**The biaxial strain in the (001) plane at which CdHgO2 (P4/mmm) reaches a chosen volume per atom**

For CdHgO2 (P4/mmm), the aim was to find the biaxial strain in the (001) plane at which the volume per atom reaches 14.424 Å³, to within 0.030 Å³. The calculations were made with PET-OMat-S in UPET 0.3.1. The calculations can only be carried out at -1.5, 0, +1.5 and +3 %, so the answer is limited to these settings.

The starting point was 0 %, where the result was 14.373 Å³.

It is known that stretching a crystal usually gives it more volume. As the value was too low, the next run used +1.5 %, and the result was 14.514 Å³.

The search ends without a suitable setting. Between the neighbouring settings 0 % and +1.5 %, the results enclose 14.424 Å³, yet both fall outside the tolerance. The nearest is 0 %, at 14.373 Å³, and linear interpolation places the target at roughly +0.5 %.